## Screening crystals of space group Pmm2 for a chosen Young's modulus

Here 12 crystals of space group Pmm2 are screened for a Young's modulus of 198 GPa, with a tolerance of 6 GPa, by calculating one candidate after the other with MACE-MPA-0+D3(BJ) in MACE. Here are the values of volume per atom for the candidates, all from earlier calculations:

| candidate | volume per atom (Å³) |
|---|---|
| AlGaIn2Sb3As | 29.916 |
| Hg8Te6SeS | 33.361 |
| ZnSn3O4 | 17.985 |
| MgSn5O6 | 17.921 |
| BaZr2PbO6 | 15.073 |
| Al2In2As3P | 24.749 |
| La2HSe2I | 27.549 |
| BaSn2PbO6 | 14.219 |
| Al2In2Bi3P | 31.110 |
| TaNb3Sb4 | 20.839 |
| KLaHf2O6 | 13.868 |
| Al2In2Sb3P | 29.022 |

The choice of candidates is guided by earlier results for crystals of space group Pmm2, in which a larger volume per atom has mostly gone together with a lower Young's modulus.

First up is AlGaIn2Sb3As, with a result of 56 GPa.

That is too low, so the next candidate should have a volume per atom that is smaller: BaZr2PbO6, with 15.073 Å³. It gives 181 GPa.

The value falls short, so the next choice is KLaHf2O6, whose volume per atom of 13.868 Å³ is smaller. Its result is 213 GPa.

A straight line through the last two results puts the target at a volume per atom of about 14.433 Å³. Of the remaining candidates, BaSn2PbO6 comes closest at 14.219 Å³, and it gives 196 GPa.

This crystal fits the requirement, so no further candidates need to be checked.